Among 12 crystals that contain germanium, one with a minimum direct gap of 3.264 eV is wanted. Results within 0.200 eV count as a match. The minimum direct gap comes from LDA calculations in ABINIT 10.8.3, done for one candidate after another. Before these calculations, all structures were relaxed with r2SCAN. The following table gives the mean atomic mass of each candidate, which is already known.

```
candidate  structure  mean atomic mass (u)
MgGeO2          R-3m                  32.2
SiGeO4          P321                  27.5
SiGeO4          P2_1                  27.5
TiSi2GeO8        P-1                  25.4
GeTe       rock salt                 100.1
SiGe        wurtzite                  50.4
SiGe            Pmm2                  50.4
HfGe3O8         P2/m                  43.7
GeTe             R3m                 100.1
ZrGe3O8        P-4m2                  36.4
Li4GeCO6          C2                  17.4
Ge3SnO8         P2/m                  38.7
```

We use a trend to guide the search. For crystals that contain germanium, earlier results link a higher mean atomic mass to a smaller minimum direct gap in most cases.

I started with ZrGe3O8. The calculation gives 1.457 eV. The value lies below the target. A crystal with a lower mean atomic mass is therefore next. This is Li4GeCO6, at 17.4 u. The result is 4.334 eV. A linear estimate from the last two results gives a mean atomic mass of about 24.5 u. The closest remaining candidate is TiSi2GeO8, at 25.4 u. Its result is 1.642 eV. After three runs, no matching crystal was found. The search rule and the earlier results set the expected mean atomic mass between 17.4 u and 25.4 u. However, no untried candidate has a mean atomic mass in this interval. The nearest result belongs to Li4GeCO6, with a value of 4.334 eV.